# Search among crystals that contain arsenic for a target elastic constant C11

Which of 8 crystals that contain arsenic has an elastic constant C11 of 118 GPa, within 1 GPa? We calculate the elastic constant C11 for one candidate at a time, with r2SCAN+D4 in the unnamed code. Earlier calculations have already provided the volume per atom of every candidate:

| candidate | volume per atom (Å³) |
|---|---|
| Al3BAs4 (P-43m) | 20.24 |
| BAs (zinc blende) | 13.54 |
| AlAs (zinc blende) | 22.66 |
| CaMg2As2 (P-3m1) | 23.06 |
| GaAlAs2 (R3m) | 22.57 |
| GaAs (zinc blende) | 22.47 |
| InAs (zinc blende) | 28.19 |
| In3AsP2 (I-4m2) | 26.38 |

For crystals that contain arsenic, earlier results link a larger volume per atom mostly to a lower elastic constant C11. The next candidate is chosen accordingly.

The first candidate is GaAs, with an elastic constant C11 of 120 GPa. The result is above the target, so the next candidate has a larger volume per atom. GaAlAs2, at 22.57 Å³, gives 147 GPa. The result for GaAlAs2 moved away from the target, against the rule of thumb, so volume per atom is not all that counts. The search continues. Since the value is too high, we pick CaMg2As2, whose volume per atom is larger at 23.06 Å³. The result is 115 GPa. This is too low, so next is a crystal with a smaller volume per atom: AlAs, with 22.66 Å³. It gives 118 GPa. This is the crystal that was looked for, and the search ends.